We look for a band gap of 1.6 eV, within 0.1 eV, among 13 crystals of space group Imm2 that contain phosphorus. Each candidate is calculated separately. The method is HSE06, the program VASP 6.6.1. The structures used here come from an earlier relaxation with PBE. We start from the mean atomic mass, which is known for all candidates:

| candidate | mean atomic mass (u) |
|---|---|
| GaIn2P3 | 65 |
| Ga3SbP2 | 65 |
| Al2InAs2P | 58 |
| AlIn4AsP4 | 69 |
| AlGaInP3 | 51 |
| GaIn4AsP4 | 73 |
| Al5SbAs3P | 51 |
| Ga3As2P | 65 |
| Al2GaAs2P | 51 |
| Al3As2P | 44 |
| AlIn2P3 | 58 |
| Ga2InAs2P | 73 |
| AlGa2P3 | 43 |

Earlier results for crystals of space group Imm2 that contain phosphorus show a pattern. Those with a higher mean atomic mass mostly have a smaller band gap. We use this to choose the next candidate. We begin with GaIn4AsP4 and obtain 1.1 eV. Too low. We need a lower mean atomic mass, so we take GaIn2P3 (65 u). It gives 1.5 eV. This crystal meets the target of 1.6 eV. The search ends after two runs.